Finding the biaxial strain in the (001) plane that gives LaAlO3 (Imma) a target volume per atom

Here I determine, with PBEsol calculations in VASP, the biaxial strain in the (001) plane at which LaAlO3 (Imma) has a volume per atom of 11.102 Å³ within 0.040 Å³. The available settings are 0, +1.2, +2.4 and +3.6 %, and I have no runs between them.

At 0 %, the first result is 10.790 Å³. The last result was too low. Since stretching a crystal usually gives it more volume, the target lies toward +1.2 %, and that run gave 10.980 Å³.

The last two runs, joined by a straight line, point to about +2.0 %. I take +2.4 % as the nearest setting and obtain 11.175 Å³. The closest result I obtained is 11.175 Å³, for +2.4 %. It is not within the tolerance of the target. The neighbouring settings +1.2 % and +2.4 % bracket 11.102 Å³, and a straight line between their results crosses it at about +2.0 %.